The aim is to find the strain along [001] under uniaxial stress at which the volume per atom of Co2NiRuSi8 (Cm) reaches 13.302 Å³, within 0.006 Å³. This is determined by calculations with PBEsol in GPAW. Calculations are available only at -1, 0, +1 and +2 %.

The first setting tested was 0 %, giving 13.232 Å³. It is known that stretching a crystal usually gives it more volume. Because the current value is too low, +2 % was chosen next, and it yielded 13.305 Å³. With this result inside the tolerance, the search was concluded after two runs.